**Finding a target ionisation energy among films with (010) faces**

The question was which of 12 films with (010) faces comes to an ionisation energy of 8.6 eV, within 0.1 eV. I calculated the ionisation energy one candidate at a time with HSE06@PBE in GPAW 26.7.0. I should add that the structures used here had already been relaxed with PBEsol.

Each candidate's band gap was already available from earlier calculations, and the table below lists them.

```
candidate        crystal structure    film  band gap (eV)
BaSnS2(010)                 P2_1/c  12.0 Å           2.41
Na2CdCl4(010)                 Pbam   5.9 Å           5.34
SrCl2(010)                    Pnnm  13.3 Å           6.42
Ge2SnTe3(010)                   Cm   6.4 Å           0.86
AlGa4InAs6(010)                 Cm   6.1 Å           0.78
Ge2SnTe2Se(010)                 Cm   8.3 Å           0.97
Ga3As2P(010)                  Imm2  17.8 Å           1.51
Al4GaAs5(010)                 Imm2  10.1 Å           1.37
TaNbO5(010)                 P2_1/m   7.7 Å           4.34
ZnCd2Te3(010)                 Imm2  13.5 Å           2.06
SiGeO4(010)                     Pc  15.3 Å           3.44
AlGaPN(010)                     Cm   3.5 Å           3.63
```

Since earlier results for films with (010) faces show that a larger band gap mostly comes with a higher ionisation energy, I let this guide the choice.

The first candidate was TaNbO5(010), with an ionisation energy of 7.7 eV.

That is too low, so next I took a crystal with a larger band gap: Na2CdCl4(010), whose band gap is 5.34 eV. It gave 8.0 eV.

Since the result was below the target, I moved to SrCl2(010), with a larger band gap of 6.42 eV, and got 8.6 eV.

That makes this crystal the one being looked for, and the search stops here.